This section locates the biaxial strain in the (0001) plane at which the calculated volume per atom of Re3MoTe4S4 (R3m) equals 21.7 Å³, within 0.1 Å³. All runs use SevenNet-l3i5 in SevenNet. Only the settings -3, -1.5, 0, +1.5 and +3 % are admissible for the calculations.

Starting from 0 %, the calculation gives 22.4 Å³.
The value obtained so far is too high. It is known that stretching a crystal usually gives it more volume, so the search moves to -3 % and obtains 21.8 Å³.
This value falls inside the tolerance, which concludes the search.